**Mean nearest-neighbour distance of SiO2 (P6_422) as a function of biaxial strain in the (0001) plane**

The aim of this series of runs is to find the biaxial strain in the (0001) plane at which the mean nearest-neighbour distance of SiO2 (P6_422) reaches 1.637 Å, within 0.001 Å. Each run is a PET-OMat-S calculation in UPET 0.3.1. Because runs are possible only at 0, +1.5, +3 and +4.5 %, any setting outside this list lies beyond what the data set can address.

The search begins at 0 %, where the result is 1.623 Å. The value so far was too low, and since stretching a crystal usually moves its atoms apart, the search moved to +3 %, which gave 1.632 Å. According to a linear estimate based on the last two runs, the target is reached at about +4.7 %. The nearest available setting is +4.5 %, where the result is 1.637 Å. The result falls within the tolerance around the target 1.637 Å, which ended the search after three runs.

All of the runs discussed so far are collected in the following table, in the order in which they were made.

```
strain (%)  mean nearest-neighbour distance (Å)
0                                         1.623
3                                         1.632
4.5                                       1.637
```